# Selecting one of the crystals that contain selenium by its effective electron mass

Which of 11 crystals that contain selenium reaches an effective electron mass of 0.087 mₑ, within 0.020 mₑ? To answer this, I computed the effective electron mass of one candidate at a time with PBEsol+SOC in GPAW. Before these calculations, I had relaxed all structures with PBEsol.

The following table gives the previously calculated minimum direct gap for each candidate.

| candidate | structure | minimum direct gap (eV) |
|---|---|---|
| K2Se | antifluorite | 2.2 |
| MgSe | rock salt | 2.4 |
| Zn2SeS | P3m1 | 1.3 |
| GeSe2 | I-42d | 1.5 |
| Mg2SeS | P3m1 | 2.6 |
| ZnCd3Se2S2 | Cmm2 | 0.7 |
| MgSe2 | Pa-3 | 1.7 |
| BeCd3Se2S2 | Cmm2 | 1.2 |
| MgScSe2I | I-4m2 | 1.7 |
| Cd2SeS | P3m1 | 0.5 |
| BaSe | rock salt | 1.8 |

Earlier results for crystals that contain selenium show that those with a larger minimum direct gap mostly have a larger effective electron mass. I used this trend to guide the choice of candidates.

The search opened with BeCd3Se2S2, which yielded 0.138 mₑ. This is too high, so I turned to a crystal with a smaller minimum direct gap: ZnCd3Se2S2, whose minimum direct gap is 0.7 eV. It gave 0.087 mₑ. This crystal is therefore the one I was looking for.